The task is to find the strain along [11-20] under uniaxial stress at which SiGe2 (P3m1) has a transverse strain of 0.322 %, within 0.030 %, using PBEsol in GPAW. Calculations are available only at -1.5, -0.75, +0.75 and +1.5 %.

The first result, at +0.75 %, is -0.155 %. The value so far is too low. Since a crystal that is stretched in one direction usually shrinks across it, the next setting is -0.75 %, which gives 0.155 %. A linear estimate from the last two runs puts the target near -1.56 %. The closest available setting is -1.5 %, which gives 0.309 %. This meets the target of 0.322 % within the tolerance after three runs.